**Searching crystals of space group Cm for a given minimum optical phonon frequency**

Which of 11 crystals of space group Cm has a minimum optical phonon frequency of 28.9 cm⁻¹, to within 2.0 cm⁻¹? We calculate the minimum optical phonon frequency for one candidate at a time, using PET-OMat-S+D3(BJ) in UPET 0.3.1.

The table below lists, for each candidate, the mean nearest-neighbour distance obtained in earlier calculations.

```json
[
  {"candidate": "Sc2AlIn2N5", "mean nearest-neighbour distance (Å)": 2.1736},
  {"candidate": "In3Se2S", "mean nearest-neighbour distance (Å)": 2.6002},
  {"candidate": "WMo4S10", "mean nearest-neighbour distance (Å)": 2.3985},
  {"candidate": "Ga2In4As3P3", "mean nearest-neighbour distance (Å)": 2.4924},
  {"candidate": "AlGa5As2P4", "mean nearest-neighbour distance (Å)": 2.3721},
  {"candidate": "W4TeSe6S", "mean nearest-neighbour distance (Å)": 2.5193},
  {"candidate": "Al3Se2S", "mean nearest-neighbour distance (Å)": 2.3838},
  {"candidate": "Ga3Se2S", "mean nearest-neighbour distance (Å)": 2.4095},
  {"candidate": "InSb3Te4Se2", "mean nearest-neighbour distance (Å)": 2.9307},
  {"candidate": "In4B3P7", "mean nearest-neighbour distance (Å)": 2.1564},
  {"candidate": "In6Te3Se2S", "mean nearest-neighbour distance (Å)": 2.7177}
]
```

For crystals of space group Cm, earlier results indicate that mean nearest-neighbour distance and minimum optical phonon frequency mostly run against each other. A larger mean nearest-neighbour distance tends to mean a smaller value of minimum optical phonon frequency, and we let this steer the search.

The search opens with In3Se2S, whose minimum optical phonon frequency is 35.2 cm⁻¹. This is too high, so we turn to a crystal with a larger mean nearest-neighbour distance: In6Te3Se2S, whose mean nearest-neighbour distance is 2.7177 Å. It gives 28.5 cm⁻¹. The result meets the condition, so this is the crystal sought, found after two runs.